Finding the pressure that gives NiCu (WC type) its desired lattice parameter c

The aim here is to find the pressure at which NiCu (WC type) attains a lattice parameter c of 4.1456 Å, to within 0.0040 Å. The answer comes from calculations with PBE, run in GPAW 26.7.0. Within this study, a crystal can be computed at 0, 2.5, 5 and 7.5 GPa only.

The first run, at 0 GPa, gives 4.1741 Å.

It is well established that pressure usually shortens the lattice parameters. As the current result was too high, the setting 2.5 GPa was the sensible next choice, and it returned 4.1528 Å.

Direction correct, distance too short: the next run goes on to 7.5 GPa and gives 4.1147 Å.

As the target lies between the outcomes at 2.5 GPa and 7.5 GPa, the following calculation is placed at 5 GPa, and it returns 4.1331 Å.

The target of 4.1456 Å lies between the results for 2.5 GPa and 5 GPa, two settings that sit next to each other, and both fall outside the tolerance. The better of them is 2.5 GPa, with 4.1528 Å. Were a setting between them available, linear interpolation indicates it would lie near 3.4 GPa.